Which of 12 crystals that contain tin has a bulk modulus of 93.62 GPa, within 6.00 GPa? We calculate the bulk modulus with MACE-MPA-0 in MACE 0.3.16, one candidate at a time.

Earlier calculations give the formation energy of each candidate, as the following table lists.

```
candidate       structure  formation energy (eV/atom)
CoRuSn4            P4/mmm                     −0.0950
ZrHfSnO6             P3m1                     −2.9004
Hf3Si2GeSn2O16       Pmm2                     −2.6432
CaSnSe2              R-3m                     −1.1913
Si5Ge2Sn2C             Cm                      0.1852
FeNiSn2            P6/mmm                     −0.0988
SrHf2SnO6          P4/mmm                     −3.0548
SiGe3Sn4N8             P1                     −0.0898
SnSiO4              P-3m1                     −2.0078
SnPb2Se3            P-3m1                     −0.5280
Si3Sn13              P3m1                      0.0940
Mg3Al2SnO8             Cm                     −2.7233
```

The choice follows a trend from earlier results for crystals that contain tin: those with a higher formation energy mostly have a lower bulk modulus.

The search starts with SnPb2Se3, whose bulk modulus comes out as 44.51 GPa. Too low, so we pick a crystal with a lower formation energy, namely SnSiO4 at −2.0078 eV/atom. It yields 90.19 GPa. With this result, the search has found the crystal it needs.